The task: among 9 films with (100) faces, find one whose electron affinity is 3.64 eV, within 0.10 eV. We run PBEsol in the unnamed plane-wave code for one crystal at a time. From earlier calculations, each candidate has a known band gap. The table collects them.

```
candidate       crystal structure             film  band gap (eV)
GaInS2(100)                Pmn2_1            3.8 Å            1.2
Sr2TiO4(100)               I4/mmm            3.9 Å            3.0
SnPb2Se3(100)                Immm            4.3 Å            1.4
Zn2CdTe3(100)               I-4m2            8.8 Å            1.6
SrHfO3(100)                  Pnma            5.8 Å            3.2
Cd3SeS2(100)                 Imm2           10.4 Å            1.4
Si3Sn(100)                   C2/m  6.6 Å, H-capped            1.1
In5As4P(100)                  I-4           19.1 Å            0.6
Al3Ga2Sb5(100)                 C2            9.7 Å            0.5
```

We can lean on earlier results for films with (100) faces. In those, crystals with a larger band gap mostly had a smaller electron affinity. The choice follows this trend.

Our first calculation is for Cd3SeS2(100). It gives 4.41 eV. This is too high, so we go to a crystal with a larger band gap. That is Zn2CdTe3(100), with 1.6 eV. Its result is 3.56 eV. This is the crystal we were looking for.